A search was made for the biaxial strain in the (111) plane that brought the volume per atom of Nb (bcc) to 18.24 Å³, within 0.03 Å³, using calculations with EAM in LAMMPS. The calculations were restricted to -2.4, -1.2, 0, +1.2 and +2.4 %, and no other settings were available.

At 0 %, the initial calculation yielded 18.10 Å³.

The current value was too low, and because stretching a crystal usually gives it more volume, the search turned to the side this implied. At +2.4 % the result was 18.37 Å³.

A straight line through the last two results reached the target at about +1.2 %. The nearest available setting was +1.2 %, which gave 18.23 Å³.

This value satisfied the tolerance set for the target, and the search finished after three runs in total.